# Which of the crystals that contain zinc reaches the wanted minimum direct gap

This section describes a search among 8 crystals that contain zinc for a minimum direct gap of 1.00 eV, within a tolerance of 0.09 eV. Each candidate was calculated in turn with optB86b-vdW+U as implemented in VASP. We did not relax the structures again. They had already been relaxed with r2SCAN. The table below lists the mean atomic mass of each candidate, which is already known.

| candidate | structure | mean atomic mass (u) |
|---|---|---|
| Mg2ZnO3 | P-3m1 | 27.00 |
| ZnCd5Te6 | P3m1 | 116.09 |
| ZnCd5S6 | P3m1 | 68.32 |
| ZnS | R3m | 48.72 |
| Mg2ZnO3 | P6_3/mmc | 27.00 |
| Mg2ZnO3 | P-6m2 | 27.00 |
| ZnCd5Se6 | P3m1 | 91.77 |
| Zn2PbTe2Se | Cm | 112.02 |

For crystals that contain zinc, earlier results indicate that the minimum direct gap is mostly smaller where the mean atomic mass is higher. The choice of candidates follows this trend. A first calculation for ZnCd5Se6 gives 0.50 eV. This is below the target, so we turned to ZnCd5S6, whose mean atomic mass of 68.32 u is lower. Its result is 1.09 eV. The target of 1.00 eV is met by ZnCd5S6, with 1.09 eV. The search needed two runs.